The target was a volume per atom of 27.20 Å³, within 0.01 Å³, for SnSe2 (CdI2 type), to be reached by choosing the strain along [1-100] under uniaxial stress. The calculations were done with rVV10 in the unnamed plane-wave code. The calculations could be set up only at the following settings: 0, +0.75, +1.5 and +2.25 %.

At 0 %, the first result was 27.02 Å³. The value so far was too low. Since stretching a crystal usually gives it more volume, the next run used +0.75 %, which gave 27.10 Å³. A linear estimate from the last two runs put the target at about +1.69 %, so the next run was at +1.5 %, the closest setting available. It gave 27.15 Å³. The straight line through the two latest points met the target at about +2.25 %. At +2.25 %, the nearest available setting, the result was 27.19 Å³. The result matched the target of 27.20 Å³ within the tolerance, and no further runs were made.